Among 10 crystals of space group I-4m2 that contain phosphorus, we search for one with a band gap of 0.319 eV, within 0.060 eV, calculating each candidate in turn with r2SCAN+D3(BJ) in VASP. Earlier work has calculated the mean nearest-neighbour distance for all candidates. The table lists them.

| candidate | mean nearest-neighbour distance (Å) |
|---|---|
| GaIn2As2P | 2.51 |
| AlGa4As4P | 2.42 |
| AlIn2P3 | 2.46 |
| Al8Sb4As3P | 2.50 |
| Al4GaAs3P2 | 2.40 |
| AlGa2P3 | 2.35 |
| AlIn2As2P | 2.50 |
| AlSb2P3 | 2.50 |
| In5As4P | 2.61 |
| Al8Sb4AsP3 | 2.47 |

For crystals of space group I-4m2 that contain phosphorus, earlier results link the two properties in opposite directions: where the mean nearest-neighbour distance is larger, the band gap is mostly smaller. That pattern steers the search.

1. First up is AlGa4As4P, yielding 1.510 eV.
2. Too high. We turn to GaIn2As2P, whose mean nearest-neighbour distance is larger at 2.51 Å, and obtain 0.588 eV.
3. To bring the value down, we try In5As4P, with a mean nearest-neighbour distance of 2.61 Å, which is larger. It returns 0.333 eV.

That matches the target of 0.319 eV, and the search ends after three runs.